**Finding the right biaxial strain in the (001) plane for a target mean nearest-neighbour distance in NbRu3 (Cu3Au type)**

Using PBEsol in VASP, I looked for the biaxial strain in the (001) plane at which the mean nearest-neighbour distance of NbRu3 (Cu3Au type) equals 2.720 Å to within 0.003 Å. I could only run the calculations at -2.4, -1.6, -0.8 and 0 %, so the answer has to come from those settings.

I started at -1.6 % and got 2.679 Å. So far the value was too low. It is well established that stretching a crystal usually moves its atoms apart, so the next setting to try was 0 %, and it gave 2.722 Å. That result lies within the tolerance, so two runs were all it took. By interpolation between the runs, 2.720 Å itself lies at about -0.074 %.